## Screening of crystals that contain hafnium for a chosen density

To find which of 9 crystals that contain hafnium has a density of 6.298 g/cm³ within 0.100 g/cm³, I calculated the candidates one by one using GPAW at the PBEsol level. The mean atomic mass of each candidate is already known and is listed below.

| candidate | structure | mean atomic mass (u) |
|---|---|---|
| HfNbSi2 | Pmmn | 81.9 |
| CaHfCuO4 | I4mm | 49.4 |
| Hf3CN2 | P-3m1 | 95.9 |
| ZrHfTi2O8 | P1 | 41.1 |
| HfTiC2 | P-6m2 | 62.6 |
| CaHfFe4 | F-43m | 73.7 |
| ScHfGa2Mo2 | Amm2 | 92.5 |
| Hf5SiN8 | I-4 | 73.8 |
| Hf3Ge3N8 | Pm | 61.8 |

Among crystals that contain hafnium, a higher mean atomic mass has mostly gone with a higher density in earlier results. This guided the choice of candidates. I began with HfNbSi2, which gave 8.308 g/cm³. To bring the value down, I chose HfTiC2, whose mean atomic mass is lower at 62.6 u. Its result was 9.428 g/cm³. HfTiC2 did not follow the expected trend, and its result lies further from the target. Factors other than the mean atomic mass evidently play a part. With the result too high, a lower mean atomic mass was called for, and ZrHfTi2O8 (41.1 u) came next, giving 6.328 g/cm³. The calculation for ZrHfTi2O8 gave 6.328 g/cm³, which meets the target of 6.298 g/cm³.